### Finding the strain along [111] under uniaxial stress that gives SrTiO3 (cubic perovskite) a chosen minimum direct gap

For SrTiO3 (cubic perovskite), the minimum direct gap should reach 2.14 eV, within 0.01 eV. The strain along [111] under uniaxial stress needed is found with PBE in VASP. The choice is limited to 0, +0.75, +1.5 and +2.25 %, since runs are possible only there.

Starting at 0 %, the value is 2.17 eV. At the first setting, which lies at one end of those available, the value is too high. It follows that the next candidate is +1.5 %. This run gives 2.11 eV. A straight line through the last two runs reaches the target at about +0.75 %. The nearest available setting, +0.75 %, gives 2.14 eV. That is close enough to 2.14 eV. The search needed three runs in all.